# Effective electron mass across crystals that contain fluorine: searching for a target value

We have 15 crystals that contain fluorine and want the one whose effective electron mass is 0.42 mₑ, give or take 0.04 mₑ. Each candidate is calculated separately with GLLB-SC in GPAW 26.7.0. Before these calculations, the structures had been relaxed with a different method, r2SCAN.

Previous calculations have already provided the band gap of all candidates, as shown here:

<table>
<tr><th>candidate</th><th>structure</th><th>band gap (eV)</th></tr>
<tr><td>KCdF3</td><td>cubic perovskite</td><td>6.2</td></tr>
<tr><td>CaCdPF</td><td>P4/nmm</td><td>2.5</td></tr>
<tr><td>BeF2</td><td>P6_222</td><td>14.6</td></tr>
<tr><td>PbClF</td><td>P4/nmm</td><td>5.9</td></tr>
<tr><td>ZnF2</td><td>P6_222</td><td>8.3</td></tr>
<tr><td>Cs2InAgF6</td><td>Fm-3m</td><td>5.1</td></tr>
<tr><td>ZnBe2F6</td><td>C222</td><td>10.9</td></tr>
<tr><td>Bi2Cl5F</td><td>I4/mmm</td><td>2.7</td></tr>
<tr><td>NaBiF6</td><td>R-3</td><td>6.3</td></tr>
<tr><td>GeClF</td><td>P4/nmm</td><td>4.3</td></tr>
<tr><td>CsTlF3</td><td>Fm-3m</td><td>3.5</td></tr>
<tr><td>CdSnF6</td><td>R-3</td><td>7.4</td></tr>
<tr><td>NaAsF6</td><td>R-3</td><td>9.6</td></tr>
<tr><td>SnPbI2F2</td><td>P4mm</td><td>3.2</td></tr>
<tr><td>KSrCO3F</td><td>P-6m2</td><td>8.8</td></tr>
</table>

A rule of thumb from earlier work on crystals that contain fluorine: where the band gap is larger, the effective electron mass is mostly larger. This guides the choice here. For NaAsF6, the first one tried, the effective electron mass is 1.25 mₑ. Too high. A smaller band gap should help, so CaCdPF is next, with a band gap of 2.5 eV, and it gives 0.30 mₑ. Fitting a straight line to the last two results gives a band gap of about 3.4 eV. The remaining candidate closest to that is CsTlF3 (3.5 eV), and it comes out at 0.77 mₑ. The linear estimate through the last two runs is a band gap near 2.8 eV. The best match left is Bi2Cl5F, with 2.7 eV, giving 0.22 mₑ. Drawing a straight line through the last two points, the target sits near a band gap of 3.0 eV. The closest remaining crystal is SnPbI2F2, at 3.2 eV, which gives 0.42 mₑ. So this crystal is the one, found after five runs.